The aim here is to find at which biaxial strain in the (001) plane the mean nearest-neighbour distance of V2O5 (P2_1/m) comes to 1.7095 Å, within 0.0008 Å. I answer this with SCAN+rVV10 calculations in VASP. Calculations can be carried out only at the following settings: -1.2, 0, +1.2 and +2.4 %.

The first run, at 0 %, gave 1.6986 Å. Given that stretching a crystal usually moves its atoms apart, and that the value so far was too low, the appropriate next setting was +1.2 %. At this setting I found 1.7043 Å. A straight line through the last two runs reaches the target at about +2.3 %. The nearest available setting is +2.4 %, which gave 1.7096 Å. This lies within the tolerance around the target of 1.7095 Å, so I ended the search after three runs.